Tuning the volume per atom of BAs (wurtzite) by biaxial strain in the (0001) plane

For BAs (wurtzite), the volume per atom should reach 14.6 Å³, give or take 0.1 Å³. The setting varied is the biaxial strain in the (0001) plane, and each run uses MACE-MPA-0 in MACE. Runs are available only at the following settings: -2.4, -1.2, 0, +1.2 and +2.4 %.

Starting at 0 %, the calculation gives 14.1 Å³.
So far the result is too low. It is known that stretching a crystal usually gives it more volume, which points the search toward +1.2 %. That run gives 14.3 Å³.
A linear estimate from the last two runs points to about +3.0 %. The run is made at +2.4 %, the nearest available setting, and yields 14.6 Å³.
The result lies within the tolerance, and the search is finished.